One at a time, 10 films with (110) faces that contain platinum are examined with PBE in VASP to find a crystal whose maximum atomic spin moment comes to 3.1 μB, within 0.1 μB. Relaxation of the crystal structures preceded these calculations and was carried out with PBEsol.

The table below lists the candidates together with their density of states near the Fermi level, as obtained in earlier calculations.

| candidate | crystal structure | film | DOS within 0.2 eV of the Fermi level (states/eV per atom) |
|---|---|---|---|
| MnCo2Ni2Pt2W(110) | – | 8 Å, W at the surface | 1.13 |
| Fe2PdPt(110) | Pmmm | 8.7 Å | 0.89 |
| Ti3Au2Pt(110) | – | 7 Å, Pt at the surface | 1.11 |
| FePt(110) | P4/mmm | 5.7 Å | 1.00 |
| CoNiPt2(110) | Pmmm | 6.4 Å | 1.30 |
| AlCoPtIr(110) | – | 8 Å, Pt at the surface | 1.17 |
| CoPt(110) | P4/mmm | 9.4 Å | 1.37 |
| Fe3Co5Pt2(110) | – | 10 Å, Pt at the surface | 0.89 |
| MnCoNiPt(110) | – | 8 Å, Mn at the surface | 1.08 |
| MnPtAs(110) | half-Heusler | 6.3 Å | 0.39 |

Earlier results for films with (110) faces that contain platinum show that those with a higher density of states near the Fermi level mostly have a smaller maximum atomic spin moment, and this guides the choice among the candidates.

Beginning with AlCoPtIr(110), the maximum atomic spin moment is found to be 1.3 μB.

The last result lies below the target, which points to a crystal with a lower density of states near the Fermi level. Fe2PdPt(110), at 0.89 states/eV per atom, produces 3.0 μB.

This crystal fulfils the requirement, and no further candidates need to be examined.